Target: an elastic constant C44 of 5.77 GPa, within 0.60 GPa, among 13 crystals that contain fluorine. Candidates are computed in turn with PET-OMat-S in UPET. Earlier calculations give the volume per atom of each candidate:

```
candidate          structure  volume per atom (Å³)
TiNiF6                 Fm-3m                14.806
BaCoF6                  R-3m                14.276
Cs2NaBiF6              Fm-3m                20.340
NiWF6                    R-3                14.271
RbKCd2F6               Fm-3m                18.051
Rb4CrPtF12              R-3m                18.726
SrCoF6                  R-3m                12.786
KCdF3       cubic perovskite                17.849
ZrNbF6                 Fm-3m                19.239
K2SiF6                 Fm-3m                15.649
CaCoF6                  R-3m                11.876
Cs2SiF6                Fm-3m                20.603
K3TeF                  Pm-3m                30.282
```

Since a larger volume per atom has mostly meant a lower elastic constant C44 for crystals that contain fluorine in earlier results, the next candidate is picked by its volume per atom.

1. Starting with KCdF3, the calculated elastic constant C44 is 13.89 GPa.
2. The result is too high. Next comes Cs2SiF6, whose volume per atom is larger (20.603 Å³). It gives 5.99 GPa.

With this result the search has found its crystal, after two runs.